Using LAMMPS 22 Jul 2025 and rigid-ion Morse, we sought the biaxial strain in the (001) plane at which the density of Mg5ZnO6 (C2/m) comes to 4.20 g/cm³, with a tolerance of 0.01 g/cm³. Runs are available only at -2, -1, 0, +1 and +2 %.

The run at 0 % comes first and gives 4.14 g/cm³.

The current value is too low. Stretching a crystal usually lowers its density, so -2 % is the next choice, and it gives 4.26 g/cm³.

A linear estimate from the last two runs puts the target at about -1.0 %, so we run the closest setting, -1 %, and get 4.20 g/cm³.

That matches 4.20 g/cm³ within tolerance, so the search stops here, after three runs.